At which pressure does the maximum zone-centre phonon frequency without LO shift of LiNbO2 (P6_3/mmc) hit 756.69 cm⁻¹, within 3.00 cm⁻¹? We find out by running PBEsol calculations in Quantum ESPRESSO. For this study, runs are limited to 0, 4, 8 and 16 GPa, with nothing in between.

Starting point: 0 GPa, which gives 706.13 cm⁻¹.
Run one was already at the end of the range, and the value was too low. That leaves one direction to go, so the next run used 4 GPa. Result: 719.75 cm⁻¹.
A linear estimate from the last two points puts the target near 14.8 GPa, so we run the closest setting, 16 GPa, and get 756.24 cm⁻¹.
That is inside the tolerance, so the search stops here after three runs.